Among 13 point defects in crystals that contain molybdenum, we seek one whose change in volume per atom is 1.3 %, to within 0.1 %. Each candidate is calculated in turn with rev-vdW-DF2, using VASP 6.6.1.

We begin from the values of distance to the site's neighbours found in earlier calculations, which are given for each candidate in the table.

| candidate | crystal structure | defect | mean distance to neighbours (Å) |
|---|---|---|---|
| Mo4Te5S3 | Cm | Sb-doped, cell of 24 atoms | 2.7496 |
| WMoTe4 | P-6m2 | Ta-doped, −1.5% biaxial strain in the (0001) plane, cell of 24 atoms | 2.7639 |
| Mo4Se5S3 | P3m1 | 20% P | 2.4236 |
| MoTeS | P3m1 | 8.33% Bi | 2.8676 |
| NbMoTe4 | P-6m2 | 6.25% Sb, +2.4% biaxial strain in the (0001) plane | 2.7761 |
| Nb2WMoS8 | P-6m2 | Sb-doped, cell of 36 atoms | 2.9675 |
| WMo3S8 | Pmm2 | Br-doped, cell of 24 atoms | 2.6460 |
| W2Mo2Te3Se5 | P3m1 | P-doped, cell of 36 atoms | 2.4320 |
| W3MoSe7S | P3m1 | 11.1% Bi | 2.7844 |
| WMoS4 | Pmmn | 12.5% Al | 2.4164 |
| WMoSe3S | P3m1 | Br-doped, cell of 36 atoms | 2.6496 |
| Mo4Se7S | Pm | Cl-doped, cell of 24 atoms | 2.5270 |
| W3MoSe8 | P-6m2 | S-doped, cell of 36 atoms | 2.4187 |

For point defects in crystals that contain molybdenum, earlier results indicate that the change in volume per atom is mostly larger where the distance to the site's neighbours is larger. The choice of candidate is guided accordingly.

We begin with Ta-doped WMoTe4, for which the calculation gives -0.1 %. As the result is too low, we proceed to Sb-doped Nb2WMoS8, whose distance to the site's neighbours of 2.9675 Å is larger. The calculation gives 1.4 %. The value is within the tolerance of the target, and this crystal is the one sought.